### The band gap of In2AsP (R3m) as a function of share of In replaced by Al

We searched for the share of In replaced by Al that brings the band gap of In2AsP (R3m) to 0.609 eV within 0.070 eV, calculating each setting with HSE06 in VASP. The crystal structures had been relaxed beforehand with PBE. The available runs are restricted to 0, 25, 50, 75 and 100 %, and intermediate settings were not computed.

At 75 %, the starting point, the result is 1.801 eV. As the result is too high and the direction is not yet known, a second run at 50 % followed, giving 1.719 eV. The last step helped but did not go far enough, so 0 %, further along, came next and gave 0.598 eV. With this the target of 0.609 eV is met within the tolerance, and the search is complete.